# What pressure gives K2GeSnCl6 (P4/mmm) the density we want?

We want the pressure at which K2GeSnCl6 (P4/mmm) has a density of 3.10 g/cm³, to within 0.03 g/cm³, and we find it with PET-OMAD-S calculations in UPET. The choice is limited to the settings that can actually be calculated, namely 0, 2, 4, 6 and 8 GPa.

The search opens at 0 GPa, with a result of 2.65 g/cm³. Physics gives a clear hint here, since pressure raises the density. As the value so far is too low, the next step is 4 GPa, which yields 2.98 g/cm³. On a straight line through the last two points, the target sits at about 5.5 GPa. The closest setting available is 6 GPa, with a result of 3.11 g/cm³. That is within the tolerance, so the search ends here after three runs.